The target is a band gap of 1.861 eV ± 0.040 eV for MnTl4SnF12 (R-3m). The required pressure is found from PBEsol runs in VASP. Calculations are available only at 0, 2, 4, 6 and 8 GPa.

We begin at 0 GPa and obtain 2.108 eV. An end setting was tried first, and its result exceeded the target. Settings on one side are left, so 4 GPa is run next, yielding 1.678 eV. A straight line through the last two runs reaches the target at about 2.3 GPa. The nearest available setting, 2 GPa, gives 1.879 eV. After three runs, the result at 2 GPa, 1.879 eV, matches the target.